Using PBEsol in GPAW, we search for the pressure that gives TaP (NiAs type) a lattice parameter c of 6.669 Å, within a tolerance of 0.002 Å. Keep in mind that the runs are limited to 0, 2.5, 5 and 7.5 GPa.

The first run, at 0 GPa, gives 6.702 Å. We are too high at the moment. Recall that pressure usually shortens the lattice parameters. Following that, we try 5 GPa next, which gives 6.680 Å.

A straight line through the last two runs reaches the target at about 7.5 GPa. The nearest available setting is 7.5 GPa, and it gives 6.670 Å. That meets the target, so we stop after three runs.